Of 13 crystals of space group P-42m, which reaches an effective electron mass of 0.260 mₑ, within 0.020 mₑ? Calculations with r2SCAN in VASP answer this, one candidate at a time.

For each candidate, the band gap from earlier calculations is:

| candidate | band gap (eV) |
|---|---|
| CaZn6CdS8 | 2.5 |
| Mg4Te2SeS | 2.3 |
| AlGa2InSb4 | 0.5 |
| Zn4Te2SeS | 1.4 |
| GaIn3Tl4Se8 | 1.0 |
| Na2HgI4 | 2.3 |
| Mg3Zn3As4 | 0.4 |
| AlGaIn2As4 | 0.7 |
| HfSn3O8 | 2.5 |
| Ga4SbAsP2 | 0.6 |
| CaCdHg6S8 | 0.5 |
| HfGe3O8 | 2.4 |
| Zr3HfO8 | 4.7 |

Within crystals of space group P-42m, earlier results show band gap and effective electron mass mostly rising together, a larger band gap with a larger effective electron mass. This guides the search.

1. For Mg3Zn3As4, the first candidate, the effective electron mass is 0.184 mₑ.
2. The value lies below the target, so AlGaIn2As4 is chosen for its larger band gap, 0.7 eV. It yields 0.055 mₑ.
3. The result for AlGaIn2As4 moved away from the target, against the rule of thumb, so band gap is not all that counts. Since the value is too low, the next choice is Zn4Te2SeS, whose band gap is larger at 1.4 eV. The result is 0.143 mₑ.
4. The value falls short of the target, so the next candidate has a larger band gap. Mg4Te2SeS, at 2.3 eV, gives 0.265 mₑ.

That is close enough to the target, and this crystal is the one looked for.